### Tuning the mean nearest-neighbour distance of FeCoPd (P3m1) by strain along [0001] under uniaxial stress

Target: a mean nearest-neighbour distance of 2.496 Å for FeCoPd (P3m1), within 0.002 Å. Setting varied: strain along [0001] under uniaxial stress. Method: MACE-MPA-0 in MACE 0.3.16. Keep in mind that the calculations are available at -2, -1, 0 and +1 % and at no other settings.

At 0 %, the result is 2.512 Å. At this point the result is too high. It is known that stretching a crystal usually moves its atoms apart. Following that, the next run uses −1 %, and the value there is 2.497 Å. This is acceptably close to the target of 2.496 Å, so the search is complete.